## Memo: share of N replaced by O needed to reach a target lattice parameter a for Na3N (P6/mmm)

Target: a lattice parameter a of 4.505 Å for Na3N (P6/mmm), within 0.002 Å. The setting varied is share of N replaced by O, and the lattice parameter a is calculated with MACE-MPA-0 using MACE 0.3.16. Runs are available only at 0, 8.33, 12.5 and 25 %.

At 25 %, the starting point, the result is 4.459 Å. Run one was made at the end of the range and returned too low a value. That leaves settings on one side only. 8.33 % comes next and gives 4.500 Å. Right direction, but short of the target. Going on to 0 % gives 4.512 Å. Since the results for 0 % and 8.33 % enclose the target of 4.505 Å and both lie outside the tolerance, no available setting works. Of the two, 8.33 % is closer, giving 4.500 Å. A straight line between them meets the target near 4.9 %.